Adjusting strain along [100] under uniaxial stress to reach a target mean nearest-neighbour distance for AlGaIn4Sb6 (Cm)

At which strain along [100] under uniaxial stress does the mean nearest-neighbour distance of AlGaIn4Sb6 (Cm) come to 2.738 Å within 0.001 Å? This was determined from a series of PET-OMat-S+D3(BJ) calculations performed with UPET 0.3.1. Runs are available at 0, +1, +2 and +3 % and at no other settings.

We began at 0 %, which yields 2.732 Å.

The current value is too low. As stretching a crystal usually moves its atoms apart, the appropriate next setting is +2 %, and this yields 2.738 Å.

This meets the target within the tolerance, and the search is therefore complete.